At what strain along [001] under uniaxial stress does the volume per atom of Sc3Al2GaN6 (Cm) reach 12.14 Å³, within 0.01 Å³? We answer this with r2SCAN calculations in VASP 6.6.1. Runs are limited to -1.6, -0.8, 0, +0.8 and +1.6 %, and no intermediate settings are available.

A first calculation is made at 0 % and gives 12.19 Å³. Physically, stretching a crystal usually gives it more volume. As the value so far is too high, the next run was made with −1.6 %, which yields 12.09 Å³. The last two results define a straight line that meets the target at about −0.80 %. At −0.8 %, the nearest setting available, the value is 12.14 Å³. The target value is thus reached within the tolerance, and the search ends at this point.